Question: which strain along [001] under uniaxial stress gives Ge (diamond) a mean nearest-neighbour distance of 2.4926 Å, within 0.0005 Å? It is answered by runs with SevenNet-l3i5 in SevenNet 0.13.0. At settings other than -1, 0, +1 and +2 %, no runs are possible.

A first calculation at 0 % yields 2.4897 Å. The value so far is too low. Since stretching a crystal usually moves its atoms apart, the next setting is +1 %, which gives 2.4928 Å. This is within the tolerance, so the search ends here. Between the runs, an interpolation gives about +0.94 % for exactly 2.4926 Å.